# Crystals of space group Pm: screening by longitudinal speed of sound

Goal: which of 16 crystals of space group Pm has a longitudinal speed of sound of 3.794 km/s, within 0.200 km/s? Longitudinal speed of sound calculated one candidate at a time, with PBEsol in the unnamed code. Known from earlier runs: the mean nearest-neighbour distance of each candidate. See the table.

| candidate | mean nearest-neighbour distance (Å) |
|---|---|
| Ta2NbCN2 | 2.082 |
| CuAg2Sn | 2.798 |
| Si2GeN4 | 1.749 |
| Al2In2As3P | 2.467 |
| MgZnBi4O12 | 2.085 |
| HfSi7C8 | 1.895 |
| Mg4TeS3 | 2.487 |
| Ba4ClF7 | 2.594 |
| AlGaIn2P4 | 2.405 |
| Si3Ge2SnN8 | 1.783 |
| AlIn3N4 | 2.020 |
| Al4Ga2Sb3AsP2 | 2.474 |
| Zr2TiNiSi4 | 2.490 |
| YScAlGaN4 | 1.971 |
| AlGa5As3P2N | 2.253 |
| TaNbMo2As8 | 2.564 |

We pick using a trend seen before in crystals of space group Pm. Those with a larger mean nearest-neighbour distance mostly have a lower longitudinal speed of sound. The trend is not assumed beyond crystals of space group Pm.

1. AlGaIn2P4 first. Result: 5.554 km/s.
2. The value is too high. With a larger mean nearest-neighbour distance of 2.798 Å, CuAg2Sn is next and gives 3.861 km/s.

The crystal we looked for is found. The search ends.